ZnS (wurtzite): share of S replaced by Te required for a given maximum gap near the Fermi level

The aim was to find the share of S replaced by Te at which the maximum gap near the Fermi level of ZnS (wurtzite) reached 2.219 eV, within 0.100 eV. This was determined by calculations with PBEsol in the unnamed code. The available settings were limited to 0, 5.56, 12.5 and 25 %, and no runs were made at other values.

The first run, at 12.5 %, gave 1.517 eV. The value lay below the target. Since a single run gave no direction, a second was made at 25 %, giving 0.233 eV. From the last two runs, a linear estimate placed the target at roughly 5.7 %. The nearest setting available was 5.56 %, which gave 1.911 eV. A straight line through the last two runs reached the target at about 2.0 %. The nearest available setting, 0 %, gave 2.155 eV. This lay within the tolerance, and no further settings were tried.